**Finding the share of N replaced by Se that gives MgSiN2 (Pna2_1) its target distance to the site's neighbours**

This memo tracks a search: for MgSiN2 (Pna2_1), what share of N replaced by Se brings the distance to the site's neighbours to 2.31 Å within 0.02 Å? Each run uses MACE-MPA-0 in MACE 0.3.16. We can run the calculations at 0, 3.12, 6.25 and 12.5 % and at no other settings.

At 6.25 %, the first result is 2.28 Å. Too low so far. One run is not enough to know which way to go, so a second one at 0 % follows, giving 1.77 Å.

Wrong direction. We turn around and run 12.5 %, which gives 2.32 Å. The search ends here, since this is within the tolerance. Total: three runs. For the record, an interpolation between runs puts exactly 2.31 Å at about 10.94 %.